Target: a Fermi velocity of 6.2 ×10⁵ m/s within 0.2 ×10⁵ m/s, among 9 crystals of two elements. Each candidate is calculated in turn with LDA in FLEUR. Geometries come from a relaxation with PBE+D3(BJ). Candidates and their known mean atomic mass:

| candidate | mean atomic mass (u) |
|---|---|
| PtTe (R-3m) | 161.34 |
| CuS (P4/nmm) | 47.80 |
| Ca2O (R-3m) | 32.05 |
| PtBi2 (I4/mmm) | 204.35 |
| TaS2 (R-3m) | 81.69 |
| ZrBr (R-3m) | 85.56 |
| IrS2 (CdI2 type) | 85.45 |
| HfTe2 (CdI2 type) | 144.56 |
| VS2 (CdI2 type) | 38.35 |

In earlier results for crystals of two elements, mean atomic masses and Fermi velocities mostly rise together: a higher mean atomic mass usually means a higher Fermi velocity. This guides the choice.

For IrS2, the first candidate, Fermi velocity is 4.7 ×10⁵ m/s.

Since the result falls short, the next pick has a higher mean atomic mass: HfTe2 at 144.56 u, yielding 5.2 ×10⁵ m/s.

Since the target is undershot, the next candidate is PtTe, whose mean atomic mass is higher at 161.34 u, and it returns 8.2 ×10⁵ m/s.

Search ended without a match after three runs. The results so far and the search rule place the wanted mean atomic mass between 144.56 u and 161.34 u, but no untried candidate falls in that range. Closest result: HfTe2, with 5.2 ×10⁵ m/s.